The aim is to find the biaxial strain in the (0001) plane at which the mean nearest-neighbour distance of WMoSe4 (P-6m2) reaches 2.548 Å, within 0.002 Å. This is determined by calculations with GFN1-xTB in tblite. Calculations are available only at the following settings: -1.5, 0, +1.5 and +3 %.

Starting at +3 %, the value obtained is 2.572 Å.
The present value is too high. As stretching a crystal usually moves its atoms apart, the appropriate next setting is 0 %. The calculation at this setting gives 2.547 Å.
The run at 0 % gives 2.547 Å, which satisfies the target of 2.548 Å. The search is complete after two runs.